Using LAMMPS with Stillinger-Weber, runs for GaN (zinc blende) at different values of biaxial strain in the (110) plane are made until the mean nearest-neighbour distance comes within 0.001 Å of 1.967 Å. Runs can be done at 0, +1, +2 and +3 % only.

Starting point 0 % yields 1.954 Å. Current result is too low, and stretching a crystal usually moves its atoms apart. That points to +2 %, which comes out at 1.962 Å. From the last two runs, a linear estimate gives roughly +3.3 %. The closest setting that can be run is +3 %, and it yields 1.967 Å. This meets the tolerance. Search finished.